At which biaxial strain in the (0001) plane does the density of MgZnSe2 (P3m1) come to 4.396 g/cm³, within 0.004 g/cm³? Calculations with LDA in VASP answer this. Runs are available only at the following settings: -1.5, -1, -0.5 and 0 %.

The search starts at 0 %, which gives 4.370 g/cm³. At this point the value is too low. We know that stretching a crystal usually lowers its density. Following that, the next choice is -0.5 %, and the result is 4.397 g/cm³.

This is close enough to 4.396 g/cm³, so no further runs are needed. To hit 4.396 g/cm³ exactly, interpolation between the runs gives a setting of about -0.481 %.